We want to find, among 9 films with (11-20) faces that contain sulfur, a crystal with a minimum direct gap of 1.68 eV, allowing 0.03 eV either way. The minimum direct gap is calculated one candidate after another with PBEsol in the unnamed plane-wave code. We start from what earlier calculations have already established, namely the mean nearest-neighbour distance of each candidate, given in the table that follows.

```json
[
  {"candidate": "ZnBeS2(11-20)", "crystal structure": "R3m", "film": "5.4 Å", "mean nearest-neighbour distance (Å)": 2.098},
  {"candidate": "Zn2BeSe2S(11-20)", "crystal structure": "P3m1", "film": "9.5 Å", "mean nearest-neighbour distance (Å)": 2.245},
  {"candidate": "Zn5Se2S3(11-20)", "crystal structure": "R3m", "film": "7.7 Å", "mean nearest-neighbour distance (Å)": 2.293},
  {"candidate": "Zn4Se3S(11-20)", "crystal structure": "R3m", "film": "5.9 Å", "mean nearest-neighbour distance (Å)": 2.347},
  {"candidate": "Ge3TeSeS(11-20)", "crystal structure": "P3m1", "film": "9.9 Å", "mean nearest-neighbour distance (Å)": 2.510},
  {"candidate": "Cd5SeS4(11-20)", "crystal structure": "R3m", "film": "8.3 Å", "mean nearest-neighbour distance (Å)": 2.480},
  {"candidate": "Be3CdSeS3(11-20)", "crystal structure": "R3m", "film": "9.0 Å", "mean nearest-neighbour distance (Å)": 2.144},
  {"candidate": "Zn4TeSe2S(11-20)", "crystal structure": "P3m1", "film": "10.0 Å", "mean nearest-neighbour distance (Å)": 2.379},
  {"candidate": "Zn2Cd2HgS5(11-20)", "crystal structure": "R3m", "film": "8.0 Å", "mean nearest-neighbour distance (Å)": 2.371}
]
```

Earlier results for films with (11-20) faces that contain sulfur show that mean nearest-neighbour distance and minimum direct gap mostly move in opposite directions, so that a larger mean nearest-neighbour distance tends to go with a smaller value of minimum direct gap. We use this to guide the choice among the candidates.

First we calculate Zn5Se2S3(11-20) and obtain a minimum direct gap of 2.38 eV. This is too high, so we turn to a crystal with a larger mean nearest-neighbour distance: Cd5SeS4(11-20), whose mean nearest-neighbour distance is 2.480 Å. It gives 1.59 eV. The value lies below the target, so the next candidate should have a smaller mean nearest-neighbour distance. We take Zn4TeSe2S(11-20), with 2.379 Å, and obtain 1.68 eV. With this result the search ends, since the crystal matches the target of 1.68 eV.